## Matching a wanted mean nearest-neighbour distance in Ga4GeO8 (C2/m) by changing the pressure

At what pressure does Ga4GeO8 (C2/m) reach a mean nearest-neighbour distance of 1.857 Å, to within 0.002 Å? I run PBE calculations in VASP to answer that. I can run the calculations at 0, 3, 6 and 12 GPa and at no other settings.

Starting at 0 GPa, I get a value of 1.877 Å. The value so far is too high. Since pressure usually brings the atoms closer together, I move to 3 GPa, which gives 1.867 Å.

A straight line through the last two runs reaches the target at about 6.0 GPa. The nearest setting available is 6 GPa, and it gives 1.858 Å. It falls within the tolerance, which ends the search after three runs.